The search looked for an effective electron mass of 0.471 mₑ, within 0.020 mₑ, among 12 crystals that contain antimony. Each candidate was calculated in turn in the unnamed plane-wave code at the HSE06 level. Values of band gap from earlier calculations were available for all candidates and are given below.

| candidate | structure | band gap (eV) |
|---|---|---|
| AlGa3Sb3P | Pmm2 | 0.78 |
| Al5Ga3Sb4As4 | Cm | 0.70 |
| InSb2BrO4 | P4/mmm | 1.85 |
| Ga7InSb8 | F-43m | 0.56 |
| LuSbO4 | I4_1/a | 4.32 |
| Sb2SeO2 | I4/mmm | 0.54 |
| Ga3In5Sb8 | I-4m2 | 0.32 |
| Ga5In3Sb8 | I-4m2 | 0.37 |
| Al5Sb3P2 | R3m | 1.04 |
| MgSiSbAs | I2_12_12_1 | 1.27 |
| ScSbO3 | R3m | 4.72 |
| MgSb2O6 | C2/m | 3.28 |

For crystals that contain antimony, earlier results indicated that the effective electron mass was mostly larger where the band gap was larger. This rule guided the search.

Al5Ga3Sb4As4 was calculated first. Its effective electron mass was 0.203 mₑ. A candidate with a larger band gap was needed because the result was too low. MgSb2O6, with 3.28 eV, gave 0.325 mₑ. The value lay below the target, so ScSbO3, with a larger band gap (4.72 eV), followed. It gave 0.579 mₑ. Taking a linear estimate through the two latest results, the target corresponded to a band gap of about 4.11 eV. LuSbO4 came nearest with 4.32 eV and gave 0.371 mₑ. The search stopped at this point. Its guiding rule, applied to the results obtained so far, pointed to a band gap between 4.32 eV and 4.72 eV. No untried candidate had a band gap in that interval. The nearest value found was 0.371 mₑ, for LuSbO4.